# Searching among crystals of space group Pmm2 for a wanted minimum direct gap

I tried to identify which of 10 crystals of space group Pmm2 has a minimum direct gap matching 2.625 eV within 0.060 eV. For this I ran PBE0 calculations in PySCF, one candidate at a time. The crystal structures used here had already been relaxed with PBEsol. Since the mean atomic mass was already available for all candidates, I collected it in this table.

```
candidate,mean atomic mass (u)
BaTiSO2,49.85
AlIn3Sb4,107.31
Si3GeC4,25.62
Si3SnC4,31.38
Si3PbC4,42.44
Zn4TeSe3,78.25
Al4Sb3P,63.02
AlInAsP,61.92
Cd4TeSe3,101.77
SrCaAsI,82.38
```

My choice was guided by a trend in earlier results for crystals of space group Pmm2: those with a higher mean atomic mass mostly have a smaller minimum direct gap. The first candidate I calculated was Al4Sb3P, and its minimum direct gap came out as 1.990 eV. Because the result was too low, I looked for a lower mean atomic mass and chose Si3SnC4 at 31.38 u. I got 2.795 eV. A straight line through the last two results puts the target at a mean atomic mass of about 38.06 u. Of the candidates left, Si3PbC4 (42.44 u) comes nearest, and it gave 2.617 eV. This crystal is the one I was looking for, so the search ended there.